Finding the strain along [100] under uniaxial stress that gives WMoN2 (Pmm2) a desired Fermi velocity

We want to find the strain along [100] under uniaxial stress at which WMoN2 (Pmm2) has a Fermi velocity of 5.55 ×10⁵ m/s, to within 0.01 ×10⁵ m/s, using PBEsol calculations in Quantum ESPRESSO. Calculations are available only at the following settings: -2, -1, 0, +1 and +2 %.

At 0 %, the first run gives 5.45 ×10⁵ m/s. The value is below the target, but a single run does not show the direction, so we try +2 % next and obtain 5.34 ×10⁵ m/s.

Following a straight line through the previous two results leads to about -1.8 %, so the next run is at -2 %. It gives 5.55 ×10⁵ m/s. With that, the target is met within the tolerance, and the search ends.